Target: a volume per atom of 25.44 Å³ for Sc2GeTe2Se2 (I-4m2), with a tolerance of 0.05 Å³. We vary the biaxial strain in the (001) plane and calculate each case with PBEsol in GPAW. Any run has to use one of -0.75, 0, +0.75 and +1.5 %. Settings in between are not available.

The first calculation is at +0.75 %, and it gives 25.80 Å³. We are too high at the moment. We know that stretching a crystal usually gives it more volume. That points to −0.75 %, which gives 25.11 Å³. Fit a straight line to the last two results and the target lands at roughly −0.03 %. At 0 %, the nearest setting, we get 25.45 Å³. That is inside the tolerance. No further runs are needed.